Tuning the shear modulus of BP (zinc blende) by pressure

The target is a shear modulus of 174 GPa for BP (zinc blende), within 1 GPa. We calculate with PBEsol in Quantum ESPRESSO 7.5 to locate the pressure that gives it. Runs are available at 0, 5, 10 and 20 GPa and at no other setting.

The search begins at 0 GPa, which gives 163 GPa.

Because the first run sits at an extreme setting and falls short of the target, every remaining candidate lies on one side of it. The next run uses 5 GPa and yields 170 GPa.

The linear estimate from the last two runs points to about 7.9 GPa, so we run at 10 GPa, the closest available setting. It yields 175 GPa.

The value is close enough to the target, so the search concludes after three runs.